We seek the biaxial strain in the (001) plane at which CdF2 (fluorite) attains a volume per atom of 13.2 Å³, within 0.1 Å³, using PBE calculations in SIESTA 5.4.2. Calculations are, however, available only at -3.6, -2.4, -1.2 and 0 %, so the answer must be drawn from these settings alone.

A first calculation at 0 % produces 13.8 Å³. −1.2 % is the setting taken next. The reasoning is straightforward: the value is at present too high, and stretching a crystal usually gives it more volume. At −1.2 % the calculation gives 13.6 Å³. On a linear estimate, the target should be met at approximately −3.6 %. The closest setting on offer is −3.6 %, and there the result is 13.2 Å³. As this is within the tolerance of the target, the search is complete, having required three runs in all.